## Which share of La replaced by Pb puts the density of LaTe (rock salt) where we want it

We want the share of La replaced by Pb at which LaTe (rock salt) has a density of 6.797 g/cm³, give or take 0.080 g/cm³. The runs below use PBEsol in VASP. For this one, runs can be done at 0, 25, 50, 75 and 100 % and nowhere in between.

A first calculation at 75 % comes out at 7.808 g/cm³. Too high, but a single run doesn't show the trend. A second run at 50 % gives 7.456 g/cm³. A straight line through the last two runs reaches the target at about 3 %. The nearest available setting is 0 %, which gives 6.785 g/cm³. That is within the tolerance, so the search stops here.